## W3MoSeS7 (P3m1): finding the biaxial strain in the (0001) plane that gives a chosen mean nearest-neighbour distance

For W3MoSeS7 (P3m1), the mean nearest-neighbour distance depends on the biaxial strain in the (0001) plane. Runs with GFN1-xTB in tblite are used to find where it equals 2.4438 Å, within 0.0010 Å. The available runs are limited to -1, 0, +1 and +2 %.

We begin at -1 %. The result is 2.4269 Å. The current value is too low. Since stretching a crystal usually moves its atoms apart, the setting should move accordingly. The next run uses +1 %. Its value is 2.4404 Å. The last step went the right way but not far enough. The next run, further on at +2 %, gives 2.4477 Å. No available setting meets the target of 2.4438 Å. The two neighbouring settings +1 % and +2 % give results on either side of it. Both miss the tolerance. The nearest result is that of +1 %, which gives 2.4404 Å. Linear interpolation places the target at about +1.5 %.